The aim here is to find the strain along [100] under uniaxial stress at which the mean nearest-neighbour distance of KNbO3 (P4mm) comes to 2.1069 Å, within 0.0006 Å. Each step is a PBEsol calculation run in the unnamed code. Since calculations could be done at 0, +0.8, +1.6 and +2.4 % only, the question must be answered among these values.

At 0 %, the starting point, the result is 2.0946 Å. The value so far is too low. Since stretching a crystal usually moves its atoms apart, the next setting to try is +1.6 %, which gives 2.1036 Å. Drawing a straight line through the last two results, we expect the target near +2.19 %. We therefore run at +2.4 %, the closest available setting, and obtain 2.1073 Å. That is close enough to 2.1069 Å, and the search stops after three runs.